Runs in UPET 0.3.1 with PET-OMAD-S are used to find the share of Nb replaced by Ta at which the density of Nb2CN (P4/mmm) comes to 13.445 g/cm³, to within 0.300 g/cm³. Calculations are limited to 0, 25, 50, 75 and 100 %.

Starting at 100 %, the value comes out at 15.065 g/cm³. Since the first run sat at the edge of the available settings and its value was too high, the remaining settings all lie on one side. Of these, 75 % is tried next and gives 13.335 g/cm³. This lies close enough to the target of 13.445 g/cm³, and the search stops after two runs. Between the runs, an interpolation puts exactly 13.445 g/cm³ at about 76.6 %.